### Searching among crystals of space group Pnnm for a wanted mean nearest-neighbour distance

The task is to pick, from 9 crystals of space group Pnnm, the one whose mean nearest-neighbour distance is 1.5905 Å within 0.0400 Å. We work through the candidates one by one, using PBE+D3(BJ) in VASP. The table below gives the mean atomic mass of each candidate, which we know beforehand.

| candidate | mean atomic mass (u) |
|---|---|
| RuS2 | 55.06 |
| AlHO2 | 15.00 |
| GaTeCl | 77.59 |
| MnO2 | 28.98 |
| P2TeO8 | 28.87 |
| CuS2 | 42.56 |
| Sb2Se3 | 96.09 |
| CaBr2 | 66.63 |
| RuSe2 | 86.34 |

For crystals of space group Pnnm, earlier results suggest that a higher mean atomic mass usually goes with a larger mean nearest-neighbour distance. This helps us decide which candidate to try.

We start with CaBr2. The calculation gives 2.8796 Å.

Too high. The next candidate should have a lower mean atomic mass, so we take AlHO2, at 15.00 u, and get 1.3864 Å.

A linear estimate from the last two results suggests a mean atomic mass of about 22.06 u. Among the crystals still left, P2TeO8 is nearest, at 28.87 u. Its result is 1.5818 Å.

We are now close enough to the target of 1.5905 Å, and this crystal is the one we wanted.